The search covers 11 crystals that contain phosphorus. The goal is an estimated Vickers hardness within 0.1 GPa of 4.6 GPa, computed with PET-OMat-S in UPET for one candidate after another.

Each candidate's formation energy is already available from earlier calculations, as shown here.

```
candidate        structure  formation energy (eV/atom)
Ga4SbAs2P               Pm                      -0.266
In3AsP2               Imm2                      -0.229
Ga2AsP                P3m1                      -0.366
AlGaPN                  Pm                      -0.460
In6Sb3As2P            P3m1                      -0.139
InP            zinc blende                      -0.232
In8SbAs2P5             R3m                      -0.193
AlGa4AsP4             Imm2                      -0.434
AlGa3In4As4P4           P1                      -0.304
Ga5InAs5P               Cm                      -0.316
Al2InAsP2             Imm2                      -0.455
```

In earlier results on crystals that contain phosphorus, the estimated Vickers hardness was mostly lower for those with a higher formation energy. This trend guides the choice.

1. We begin with Al2InAsP2. Its estimated Vickers hardness comes out as 5.8 GPa.
2. To bring the value down, the next choice has a higher formation energy: Ga2AsP, with -0.366 eV/atom, giving 6.3 GPa.
3. The rule of thumb fails for Ga2AsP, whose result is further from the target. Since the formation energy does not tell the whole story, the search continues. To bring the value down, the next choice has a higher formation energy: InP, with -0.232 eV/atom, giving 4.6 GPa.

With this result, the crystal fits the target of 4.6 GPa, and no further candidates are needed. The search took three runs.